# Finding a prescribed maximum zone-centre phonon frequency without LO shift within crystals that contain platinum

Among 13 crystals that contain platinum, we seek one with a maximum zone-centre phonon frequency without LO shift of 575.6 cm⁻¹ (within 10.0 cm⁻¹). Candidates are calculated singly, with PET-OMat-S in UPET, until one meets this.

For each candidate, the mean nearest-neighbour distance is already known from previous calculations. These values are collected below.

| candidate | structure | mean nearest-neighbour distance (Å) |
|---|---|---|
| NiPtIr3Si5 | P4mm | 2.5677 |
| ZnNiPt2 | C2/m | 2.6576 |
| CoNi4Pd2Pt | P4mm | 2.5232 |
| Zr2Ti2CoPt | C2/m | 2.7039 |
| Fe3Pd3Pt2 | P-4m2 | 2.7096 |
| CaHfPt10 | P6/mmm | 2.7349 |
| CoNi8Pt3 | Pmmm | 2.5692 |
| Co3PtSi4 | Pm | 2.3010 |
| Co2PtO4 | Imma | 2.0234 |
| CoPtRu2Si8 | R3m | 2.3906 |
| HfPtSn | half-Heusler | 2.7623 |
| AgPt3 | Cu3Au type | 2.8272 |
| Co5Ni2Pt3 | P3m1 | 2.5044 |

Among crystals that contain platinum, a larger mean nearest-neighbour distance has mostly gone together with a lower maximum zone-centre phonon frequency without LO shift in earlier results, and this is used to choose among the candidates. The first candidate is CoNi8Pt3, whose maximum zone-centre phonon frequency without LO shift comes out as 250.3 cm⁻¹. The result is below the target. We therefore move to a smaller mean nearest-neighbour distance and take Co2PtO4 (2.0234 Å), which gives 579.9 cm⁻¹. That matches the target, 575.6 cm⁻¹, and the search ends here.